Adjusting the strain along [0001] under uniaxial stress to reach a target volume per atom in CdPbTe2 (R-3m)

At which strain along [0001] under uniaxial stress does the volume per atom of CdPbTe2 (R-3m) reach 31.34 Å³? We allow a tolerance of 0.03 Å³ and find the answer with r2SCAN calculations in VASP 6.6.1. Only the following settings are open to us for calculations: -2.4, -1.2, 0, +1.2 and +2.4 %. Any answer must come from one of these.

The first run, at 0 %, gives 31.39 Å³. At this point the result is too high. Here a basic fact helps us: stretching a crystal usually gives it more volume. Following it, we choose −2.4 % for the next run and obtain 31.14 Å³. The target lies between the results at −2.4 % and 0 %, so the next run is at −1.2 %, which lies between them. It gives 31.26 Å³. The search ends without a matching setting. The target of 31.34 Å³ lies between the results for −1.2 % and 0 %, which are neighbouring settings, but neither result is within the tolerance. The closer of the two is 0 %, with 31.39 Å³. A straight line between the two results would reach the target at about −0.5 %.